Using optB86b-vdW in VASP, we went through 11 crystals with the wurtzite structure one candidate at a time, looking for one with a band gap of 3.5 eV, within 0.1 eV.

For guidance we list the known mean atomic mass of each candidate:

```
candidate,mean atomic mass (u)
CdS,72
InAs,95
MgO,20
ZnS,49
TaN,97
GaAs,72
LiCl,21
SiGe,50
MgS,28
HgS,116
NbN,53
```

We are guided by earlier results for crystals with the wurtzite structure, in which a higher mean atomic mass mostly came with a smaller band gap. The search starts with ZnS, which gives 2.1 eV. This is too low, so we turn to a crystal with a lower mean atomic mass: MgS, whose mean atomic mass is 28 u. It gives 3.4 eV. That result lies within the tolerance, which makes this crystal the one sought. The search took two runs in total.